The objective was a volume per atom of 14.733 Å³ (tolerance 0.030 Å³) for BaMoP2O8 (C2/m), adjusted through the biaxial strain in the (001) plane. Runs were done in UPET 0.3.1 with PET-OMat-S. Runs were restricted to -1, 0, +1 and +2 %.

The search started at +1 %, which gave 15.111 Å³. It was known that stretching a crystal usually gives it more volume. As the current value was too high, the search moved to −1 %, which gave 14.735 Å³. The result met the target of 14.733 Å³ within the tolerance, so no further runs were made.